**Which thickness of a hydrogen-capped film with (110) faces gives SiC (zinc blende) the ionisation energy I wanted**

I searched for the thickness of a hydrogen-capped film with (110) faces at which the ionisation energy of SiC (zinc blende) comes to 5.098 eV, with a tolerance of 0.009 eV, running PBE in VASP 6.6.1. I can only run the calculations at 4.6, 9.3, 13.9 and 18.6 Å, so the answer has to come from one of those settings.

First I tried 18.6 Å. That gives 5.057 eV. A run at one limit of the range gave a value that is too low. The search can only move inward from there. Next comes 9.3 Å, with a result of 5.094 eV. 9.3 Å meets the target with 5.094 eV, so I stopped there after two runs.